To determine the share of Pd replaced by Co at which Pd (fcc) attains a maximum atomic spin moment of 1.65 μB, within 0.02 μB, a series of PBEsol calculations was carried out in FLEUR. Only the settings 25, 50, 75 and 100 % can be examined, as the runs are restricted to these values.

The search begins at 25 %, where the value is 2.07 μB. With the first run placed at one end of the range of settings and its result too high, the remaining candidates all lay on one side, and the following run, at 75 %, gave 1.77 μB.

A linear estimate based on the two most recent runs places the target near 95 %, so the next calculation is made at 100 %, the closest available setting. It yields 1.66 μB. This is close enough to the target of 1.65 μB, and the search ended after three runs.